## Looking through crystals that contain manganese for the right volume per atom

Among 10 crystals that contain manganese, I'm looking for one whose volume per atom comes to 11.613 Å³, within 0.020 Å³. Method: MEAM in LAMMPS 22 Jul 2025, one candidate per run. For reference, the mean atomic mass of each candidate, known beforehand:

\begin{tabular}{lr}
\hline
candidate & mean atomic mass (u) \\
\hline
Mn3Co2Ni7 (Pmmm) & 57.8 \\
Mn6FeNi7 (P4/mmm) & 56.9 \\
MnFe2Co2Ni7 (P-4m2) & 57.9 \\
MnFe2Co2 (C2/m) & 56.9 \\
Mn2FeNi (P2/m) & 56.1 \\
MnCo3 (Cmmm) & 57.9 \\
MnFe2Co (Imma) & 56.4 \\
MnCo (C2/m) & 56.9 \\
MnCo7 (P4/mmm) & 58.4 \\
Mn4Co3Ni (P4/mmm) & 56.9 \\
\hline
\end{tabular}

Past results on crystals that contain manganese point one way. A higher mean atomic mass usually comes with a smaller volume per atom, and that helps decide what to try. MnCo3 goes first and comes out at 11.254 Å³. Too low. Going to a lower mean atomic mass, I picked MnFe2Co2 (56.9 u), which gives 11.531 Å³. A linear estimate from the two most recent results suggests a mean atomic mass of approximately 56.6 u. The nearest remaining candidate is MnFe2Co, with 56.4 u, which yields 11.613 Å³. That matches the target of 11.613 Å³, and the search is done after three runs.